**Which pressure puts the mean nearest-neighbour distance of Ni2Cu3AgSn2 (R3m) where we want it**

The question is at which pressure the mean nearest-neighbour distance of Ni2Cu3AgSn2 (R3m) reaches 2.561 Å, within 0.003 Å. I answered it with PBE calculations in SIESTA 5.4.2. Only the following settings are available for the runs: 0, 2.5, 5 and 10 GPa.

I started at 0 GPa, which gives 2.617 Å. The value so far is too high. Since pressure usually brings the atoms closer together, the next setting to try is 5 GPa, and that gives 2.592 Å. The linear estimate through the last two runs is about 11.2 GPa. Running the nearest setting, 10 GPa, gives 2.563 Å. The result is within the tolerance around the target, which ends the search after three runs.